At which strain along [1-100] under uniaxial stress does Al2O3 (R-3c) reach a uniaxial stress of −3.4 GPa, within 0.7 GPa? We determine this by r2SCAN calculations with VASP 6.6.1. No settings other than -1.6, -0.8, +0.8 and +1.6 % can be used for a run.

The first run, at +0.8 %, gives 3.4 GPa. Known from physics: more stretching needs more tensile stress. With the current value too high, the search moves to −1.6 % and obtains −7.2 GPa. A straight line through the last two runs reaches the target at about −0.74 %. The nearest available setting is −0.8 %, which gives −3.5 GPa. The result is within the tolerance, which completes the search. In total we made three runs.